For Ba2TaBiO6 (C2/m), the biaxial strain in the (001) plane that gives a band gap of 2.429 eV, within 0.010 eV, is sought with PBEsol calculations in Quantum ESPRESSO. Available settings for runs: -1, -0.5, 0, +0.5 and +1 %, and none in between.

A first calculation at +0.5 % yields 2.482 eV. This is above the target. To find the direction, a second run follows at 0 %, giving 2.423 eV.

The result lies within tolerance, and the search is complete after two runs. Interpolation between the runs gives about +0.051 % for exactly 2.429 eV.